Using PBE in SIESTA 5.4.2, we calculate the ionisation energy of 11 films with (100) faces one by one until a value of 7.247 eV, within 0.100 eV, is found.

For each candidate, the band gap from earlier calculations is given below.

| candidate | crystal structure | film | band gap (eV) |
|---|---|---|---|
| La4S3N2(100) | Pnnm | 13.6 Å | 0.7 |
| HfGeO4(100) | Cmmm | 6.5 Å | 1.5 |
| Al2SbAs(100) | P-4m2 | 19.1 Å | 0.6 |
| In3Sb2As(100) | I-4m2 | 6.9 Å | 0.4 |
| GaInO3(100) | C2/m | 12.9 Å | 1.5 |
| Al4N3F3(100) | C2 | 4.1 Å | 0.3 |
| Hf2Ti2SO7(100) | – | 8 Å, S at the surface | 2.8 |
| WO3(100) | P4/ncc | 10.7 Å | 1.4 |
| MgCd4Te5(100) | Imm2 | 9.3 Å | 1.7 |
| Si2CN4(100) | Aea2 | 13.8 Å | 3.7 |
| CsAuBr3(100) | I4/mmm | 15.9 Å | 1.0 |

For films with (100) faces, earlier results indicate that the ionisation energy is mostly higher where the band gap is larger. This trend guides the search.

We start with GaInO3(100), which gives 6.612 eV.

To raise the result, we select MgCd4Te5(100), with a larger band gap of 1.7 eV. Its value is 5.428 eV.

The result for MgCd4Te5(100) moved away from the target, against the rule of thumb, so the band gap is not the only factor. The search continues. Being below the target, the result calls for a larger band gap. The next candidate, Hf2Ti2SO7(100) at 2.8 eV, gives 7.227 eV.

This crystal meets the target, and no further candidates are examined.